Here the task is to tune the biaxial strain in the (001) plane until the density of TaAgO3 (cubic perovskite) is 9.753 g/cm³, within 0.020 g/cm³. The runs are done with LDA in SIESTA. Keep in mind that runs exist for -3, -2, -1 and 0 % only.

Starting at −2 %, we obtain 9.601 g/cm³. At this point the result is too low, and stretching a crystal usually lowers its density. The search therefore continues with −3 %, which yields 9.750 g/cm³. The result is within the tolerance, and the search is finished after two runs.